Target minimum direct gap for C (diamond): search over thickness of a hydrogen-capped film with (111) faces

This search targets a minimum direct gap of 3.124 eV, within 0.020 eV, for C (diamond), varying the thickness of a hydrogen-capped film with (111) faces. All runs use MS2 in GPAW. The geometries used here had been relaxed with PBE. Calculations are available only at the following settings: 6.2, 10.3, 14.4 and 18.6 Å.

At 10.3 Å, the first run yields 3.248 eV.

Being too high, and with the direction not yet known from one run, the result calls for a second run at 14.4 Å. This gives 3.122 eV. The result agrees with the target of 3.124 eV within the tolerance, so no further runs were made.